For W (bcc), a volume per atom of 15.39 Å³ is wanted, within 0.03 Å³. The pressure that gives it is found from PBEsol calculations in VASP 6.6.1. The runs are limited to 0, 3, 6 and 9 GPa.

At 6 GPa, a first value of 15.45 Å³ is obtained. 9 GPa is chosen next. The reason is that the current value is too high and pressure lowers the volume per atom. The run at 9 GPa gives 15.32 Å³. Between 6 GPa and 9 GPa, no further settings are available. The target of 15.39 Å³ falls between their results, but neither is within the tolerance. The closer value, 15.45 Å³, is given by 6 GPa. By a straight line between the two results, the target would be reached at about 7.4 GPa.